Picking one of the crystals that contain tungsten to match a density of states near the Fermi level

Among 10 crystals that contain tungsten, I searched for a density of states near the Fermi level of 0.36 states/eV per atom within 0.03 states/eV per atom, running LDA in VASP 6.6.1 for one candidate at a time. Before these calculations, all crystal structures were relaxed with r2SCAN. Known beforehand for each candidate is its mean atomic mass:

```
candidate  structure  mean atomic mass (u)
WSiC2            R3m                  59.0
TaW3Mo2         Amm2                 154.1
Ta2WN3         P-6m2                  98.0
IrRu5WMo        Amm2                 122.2
NbWSi2Ge2       C2/m                  79.7
HfTa2W2C5       C2/m                  96.8
WAs2          Cmc2_1                 111.2
AlWMo2      P4_2/mmc                 100.7
AuW        CsCl type                 190.4
WMoSi2Ge2       Amm2                  80.2
```

In crystals that contain tungsten, the mean atomic mass and density of states near the Fermi level have mostly moved together in earlier results: a higher mean atomic mass, a higher density of states near the Fermi level. That is used to pick the next candidate.

I started with AlWMo2. Result: 0.45 states/eV per atom. Too high, so next a crystal with a lower mean atomic mass: Ta2WN3 (98.0 u), which gives 0.36 states/eV per atom. This crystal meets the target within the tolerance. Total: two runs.